This search goes through 15 crystals that contain vanadium, one at a time, until one shows an elastic constant C11 of 381.96 GPa within 10.00 GPa. Method: PET-OMat-S in UPET.

From earlier calculations, formation energy for each candidate is as follows.

```
candidate         formation energy (eV/atom)
V2SiN (P4/mmm)                         −0.08
Nb2V (I4/mmm)                           0.06
Ta2VP3 (P-6)                           −0.28
HfTaVC2 (R3m)                          −0.59
V8Co3Ni (Pm-3m)                         0.37
VFe2N3 (P-3m1)                         −0.21
VW2Si3Ge3 (I4mm)                       −0.15
TiVMnFe (P4mm)                         −0.33
Ti2VPt (Heusler)                       −0.51
ZrV4N5 (R-3m)                          −1.13
TiVMnCo (P4mm)                         −0.30
ZrVRuN3 (P-6)                          −0.41
VGaGeC (R3m)                            0.45
V2W (I4/mmm)                           −0.05
VGaSiC (P3m1)                           0.51
```

Guide for the choice: in earlier results for crystals that contain vanadium, formation energy and elastic constant C11 mostly move in opposite directions, a higher formation energy with a lower elastic constant C11.

First candidate: Ta2VP3, with an elastic constant C11 of 167.66 GPa.

To raise the result, the next crystal has a lower formation energy: ZrV4N5, at −1.13 eV/atom. Its calculation gives 384.03 GPa.

The search ends here, with this crystal as the answer.